## The mean nearest-neighbour distance of TiMoN2 (Imm2) as a function of the biaxial strain in the (001) plane

For TiMoN2 (Imm2), the mean nearest-neighbour distance depends on the biaxial strain in the (001) plane. The aim is a mean nearest-neighbour distance of 2.1261 Å, within 0.0020 Å. We calculate it with r2SCAN in GPAW. The choice of setting is limited. A run can be made at -2.4, -1.6, -0.8 and 0 % only.

A first calculation at 0 % yields 2.1510 Å. So far the result is too high. It is known that stretching a crystal usually moves its atoms apart. The search therefore moves to −0.8 %. The value there is 2.1379 Å.

A linear estimate from the last two results points to about −1.52 %. We take the closest setting, −1.6 %, and obtain 2.1253 Å. This is within the tolerance. No further run is needed.